Progress report: searching crystals that contain niobium for a given mean nearest-neighbour distance

The question is which of 11 crystals that contain niobium has a mean nearest-neighbour distance of 2.4115 Å, within 0.0200 Å. I answer it by calculating the candidates one after another with PBE in GPAW. Here is the mean atomic mass of every candidate, known in advance.

```
candidate	structure	mean atomic mass (u)
HfTaNb2MoC5	Imm2	70
Ta3Nb3Al4	Amm2	93
CaNb2Sn3O9	P-3m1	48
Na2TaNbO6	R-3	42
ZrNbN2	P4/mmm	53
Zr2NbVSi4	Pmmm	55
TaNb3P4	C2	73
KNbS3	R3m	46
K2TaNbO6	Fm-3m	45
Nb2Si2Ge3C	Fmm2	59
NbIn7	Im-3m	112
```

I used a trend from earlier results for crystals that contain niobium. Those with a higher mean atomic mass mostly also have a larger mean nearest-neighbour distance. Starting with NbIn7, I get 3.1550 Å for the mean nearest-neighbour distance. Since the result is too high, I moved to Nb2Si2Ge3C, whose mean atomic mass is lower at 59 u. The result is 2.1909 Å. Drawing a straight line through the two latest results suggests a mean atomic mass of roughly 71 u. The closest remaining crystal is HfTaNb2MoC5, at 70 u, which yields 2.2224 Å. The value is below the target. I therefore chose TaNb3P4, with its higher mean atomic mass of 73 u, and got 2.5377 Å. None of my four runs produced the crystal I was after. The results and the search rule place its mean atomic mass between 70 u and 73 u, and no untried candidate on my list has a value there. The closest was TaNb3P4, with 2.5377 Å.